I want to find which of 11 crystals of space group I-4m2 has a band gap of 2.640 eV, within 0.100 eV. I calculate the band gap for one candidate at a time with PBE in FLEUR. I used structures relaxed beforehand with PBEsol. The mean atomic mass is already known for every candidate and is listed below.

\begin{tabular}{lr}
\hline
candidate & mean atomic mass (u) \\
\hline
Ga3Sb2As & 87.9 \\
ZrGeO4 & 38.0 \\
LuTaO4 & 70.0 \\
Si2Ge3Sn & 65.5 \\
Hf2TiNbN4 & 69.2 \\
Al2GaN3 & 27.6 \\
ZnCd2Te3 & 112.2 \\
GeBiSbS4 & 75.9 \\
Zn2HgTe2Se & 110.9 \\
Li2YInO4 & 35.2 \\
InCuAg2 & 98.5 \\
\hline
\end{tabular}

For crystals of space group I-4m2, earlier results suggest that when the mean atomic mass is higher, the band gap is mostly smaller. That guides my next pick.

I started with ZnCd2Te3 and got 0.853 eV.

To bring the value up I chose GeBiSbS4, whose mean atomic mass of 75.9 u is lower. Its result is 0.000 eV.

With GeBiSbS4 the result got further from the target, so the mean atomic mass alone does not decide it. To bring the value up I chose Al2GaN3, whose mean atomic mass of 27.6 u is lower. Its result is 3.216 eV.

By a straight line through the last two points, the target lies at a mean atomic mass of about 36.3 u. Of the candidates left, Li2YInO4 is closest with 35.2 u. It gives 2.703 eV.

Close enough to 2.640 eV. This is the one.